We want to find the biaxial strain in the (010) plane at which the Fermi velocity of CoNi2Cu (P2/m) reaches 2.372 ×10⁵ m/s, within 0.004 ×10⁵ m/s. We answer this with calculations using PBEsol in VASP. Only the following settings are possible for the runs: -3.6, -2.4, -1.2 and 0 %.

The first result, at −3.6 %, is 2.285 ×10⁵ m/s.

The search started at one end of the range, and the result was too low. That leaves only the settings on one side. I chose −2.4 % for the next run. The result was 2.332 ×10⁵ m/s.

We draw a straight line through the last two results. It meets the target at about −1.4 %. So we run at −1.2 %, the closest available setting, and get 2.357 ×10⁵ m/s.

From the last two runs, a straight line puts the target near −0.5 %. We use 0 %, which is nearest. This gives 2.372 ×10⁵ m/s.

This is within the tolerance of the target, so the search ends.